The aim of this search is to find the biaxial strain in the (0001) plane at which the volume per atom of La2O3 (P-3m1) reaches 16.278 Å³, within 0.030 Å³. The question is answered with PBEsol calculations in the unnamed plane-wave code. Only the settings -3, -1.5, 0, +1.5 and +3 % are available for the runs.

The search begins at 0 %, where the result is 15.962 Å³. So far the value is too low. Since stretching a crystal usually gives it more volume, the next setting should lie on the side that corrects this, and +1.5 % was chosen. It gave 16.121 Å³. By a linear estimate from the two most recent runs, the target lies at about +3.0 %. The calculation at the nearest available setting, +3 %, gives 16.262 Å³. The value now agrees with the target of 16.278 Å³ within the tolerance, and the search is complete after three runs.